Finding the pressure at which MgNi3C (Pm-3m) reaches a given density

The task is to determine at which pressure the density of MgNi3C (Pm-3m) comes to 6.80 g/cm³ within 0.02 g/cm³. Each run is a SevenNet-0 calculation in SevenNet 0.13.0. In this exercise the calculations can be carried out only at the settings 0, 3, 6, 9 and 12 GPa, so the answer must be chosen from among these values.

Our first run is made at 0 GPa, and it gives 6.37 g/cm³. At this stage the value is too low. It is known that pressure raises the density, and so the setting 6 GPa should bring the value closer to the target. The run gives 6.60 g/cm³. The straight line through the two latest runs meets the target at about 11.2 GPa. Taking the nearest available setting, 12 GPa, we find 6.79 g/cm³. That is close enough to 6.80 g/cm³ to meet the tolerance, and the search is therefore finished.